### Dependence of the mean nearest-neighbour distance of ScRu (CsCl type) on biaxial strain in the (111) plane

For ScRu (CsCl type), the biaxial strain in the (111) plane is sought at which the mean nearest-neighbour distance comes to 2.656 Å, with a tolerance of 0.004 Å. The runs are PET-OMAD-S calculations performed in UPET 0.3.1. Runs can be performed at 0, +1, +2 and +3 % and at no other settings.

The initial run is made at +1 % and yields 2.709 Å.

The value exceeds the target. Since one run does not indicate the direction of change, a second calculation is made at +3 %. It gives 2.655 Å.

The result is within the tolerance, so the search is complete after two runs.